Which of 12 crystals of space group I-42d has a lattice parameter a of 6.8139 Å, within 0.0400 Å? We calculated the lattice parameter a with mBEEF in VASP 6.6.1, one candidate at a time.

For each candidate, the table gives the known mean atomic mass.

| candidate | mean atomic mass (u) |
|---|---|
| MgSiAs2 | 50.56 |
| AlCuS2 | 38.66 |
| CdSiAs2 | 72.58 |
| LiGaS2 | 35.20 |
| Ga2GeSe | 72.76 |
| ZnGeSb2 | 95.38 |
| GaAlAs2 | 61.64 |
| CdSiSb2 | 96.00 |
| Ga2GeS | 61.03 |
| SiPbAs2 | 96.28 |
| CdZnS2 | 60.48 |
| ZnSiP2 | 38.85 |

For crystals of space group I-42d, earlier results show that the lattice parameter a is mostly larger where the mean atomic mass is higher. The search made use of this. We began with LiGaS2, which gives 5.5484 Å. The value is too low. The next candidate, SiPbAs2, has a higher mean atomic mass of 96.28 u and gives 6.8353 Å. The result lies within the tolerance. This crystal is the one sought for a target of 6.8139 Å, found after two runs.